The formation energy of Si5Ge3 (Amm2) as a function of share of Ge replaced by Sn

This brief looks for the share of Ge replaced by Sn at which Si5Ge3 (Amm2) has a formation energy of 0.0988 eV/atom, to within 0.0070 eV/atom. The calculations use PET-OMat-S and are run with UPET 0.3.1. For reference, the available settings are 0, 33.3, 66.7 and 100 %, and no others.

The search starts at 100 %, with a result of 0.1608 eV/atom. A value above the target at the outermost setting leaves settings on one side only. The next, 33.3 %, yields 0.0737 eV/atom. From the last two runs, a linear estimate gives roughly 53 %. The next run is at 66.7 %, the nearest available setting, with a result of 0.0975 eV/atom. That is close enough to the target of 0.0988 eV/atom, and the search stops here.